Calculations with PBEsol in Quantum ESPRESSO are used to identify which of 8 crystals that contain oxygen reaches a band gap of 0.8 eV, within 0.1 eV, by taking the candidates one at a time.

The formation energy of every candidate is already known from earlier calculations, as the following table shows.

| candidate | structure | formation energy (eV/atom) |
|---|---|---|
| CsGaRu2O6 | P4/mmm | -1.18 |
| Sr4ZrO6 | R-3c | -3.03 |
| Ba4ZrTi2SnO12 | Pmm2 | -3.04 |
| MgNb2O6 | Pbcn | -2.82 |
| NaLiMgGeO4 | C2/m | -2.10 |
| MgSc4ZnO8 | F-43m | -3.19 |
| TiWO5 | Pmc2_1 | -2.41 |
| BaHfGa2O6 | I-42m | -2.42 |

In earlier results for crystals that contain oxygen, a higher formation energy has mostly been accompanied by a smaller band gap. We use this trend to decide which of the candidates to examine.

Taking Ba4ZrTi2SnO12 first, we obtain 2.7 eV. Since the value lies above the target, we turn to a crystal with a higher formation energy, namely TiWO5 with -2.41 eV/atom, and obtain 0.8 eV. With that, the search is over, since this crystal matches the target within the tolerance after two runs.